Among 10 arsenic-doped crystals that contain selenium, one with a substitution energy of 1.28 eV within 0.06 eV is sought. The calculations use PET-OMat-S+D3(BJ) in UPET, one candidate at a time.

From earlier calculations, change in volume per atom is already known for each candidate:

| candidate | crystal structure | defect | change in volume (%) |
|---|---|---|---|
| BiSbSe2Br2 | P2_1/m | As-doped, cell of 24 atoms | -1.034 |
| WMo2Se3S3 | Cm | As-doped, cell of 27 atoms | -0.586 |
| MoTeSe | P-6m2 | As-doped, cell of 24 atoms | -0.714 |
| GaSe | R3m | As-doped, cell of 28 atoms | -0.644 |
| Mo4TeSe4S3 | Cm | As-doped, cell of 24 atoms | -0.596 |
| Zn3Cd2SeS4 | R3m | As-doped, cell of 30 atoms | 1.259 |
| GaCuSe2 | I-42d | As-doped, cell of 32 atoms | 1.342 |
| Sb4Te3Se3 | Pm | As-doped, cell of 40 atoms | -1.432 |
| Mo2SeS3 | P3m1 | As-doped, cell of 24 atoms | -0.083 |
| Ga2TeSe | P-6m2 | As-doped, cell of 32 atoms | -1.651 |

Guiding the choice is a rule from earlier results for arsenic-doped crystals that contain selenium: a larger change in volume per atom mostly comes with a higher substitution energy.

For the first candidate, As-doped GaCuSe2, the substitution energy comes out at 2.12 eV. Since the result is above the target, As-doped Mo2SeS3 is chosen next for its smaller change in volume per atom of -0.083 %. Its result is 1.59 eV. Joining the last two results by a straight line gives a change in volume per atom of about -0.916 %. As-doped BiSbSe2Br2, with -1.034 %, is nearest among those left and yields 1.07 eV. Next, As-doped GaSe is chosen, since its change in volume per atom of -0.644 % lies nearest to the -0.650 % given by a straight line through the last two results. It gives 1.25 eV. Here the result is within the tolerance around the target 1.28 eV, so this is the crystal sought.